Task: among 16 crystals of three elements, find one with an effective electron mass of 0.28 mₑ (tolerance 0.03 mₑ). Method: vdW-DF-cx, in SIESTA, one candidate per run. Structural relaxation was done separately, with PBEsol.

Minimum direct gap of the candidates, from earlier calculations:

```
candidate         minimum direct gap (eV)
Ba2SnO4 (Pnma)                        3.0
ZnSnO3 (R32)                          1.3
Ge2SnO6 (C2)                          2.8
InAlN2 (P3m1)                         1.1
Mg8Se3S5 (P3m1)                       2.8
MnGa2O4 (spinel)                      1.0
Zn8Se3S5 (P3m1)                       1.8
ScInN2 (Pmma)                         1.1
Hf3Si3N8 (R3)                         2.7
HfGeO4 (Cmmm)                         1.5
Cd8Se3S5 (P3m1)                       0.8
Ag5BrCl4 (C2/m)                       1.2
InPO4 (P3_121)                        3.2
Hf3N2O3 (Cmcm)                        3.4
Al2AsP (Pmn2_1)                       1.6
ZrHfO4 (Pmmn)                         4.2
```

For crystals of three elements, earlier results indicate that minimum direct gap and effective electron mass mostly rise together: a larger minimum direct gap usually means a larger effective electron mass. The next candidate is picked on this basis.

1. Starting with Hf3Si3N8, the effective electron mass comes out as 1.06 mₑ.
2. Since the last result is too high, the next candidate has a smaller minimum direct gap: Cd8Se3S5, at 0.8 eV, giving 0.10 mₑ.
3. Estimate (straight line, last two results): minimum direct gap of 1.2 eV. Remaining candidate closest to it: Ag5BrCl4, 1.2 eV. Result: 0.25 mₑ.

The result matches the target 0.28 mₑ, so this is the crystal looked for. The search stops after three runs.